## Setting the mean nearest-neighbour distance of MgF2 (Pa-3) through the pressure

Calculations with SevenNet-0 in SevenNet are used to find at which pressure the mean nearest-neighbour distance of MgF2 (Pa-3) comes to 1.95 Å, within 0.01 Å. Only the settings 0, 5, 10 and 20 GPa can be used.

The search begins at 0 GPa, which gives 2.04 Å. So far the value is too high. We know that pressure usually brings the atoms closer together. The search therefore moves to 10 GPa and obtains 1.98 Å. The direction was right, the step too short. We continue to 20 GPa and get 1.95 Å. This value is within the tolerance of the target. The search took three runs in total.

The full list of runs is given below, in run order.

```
pressure (GPa)  mean nearest-neighbour distance (Å)
0                                              2.04
10                                             1.98
20                                             1.95
```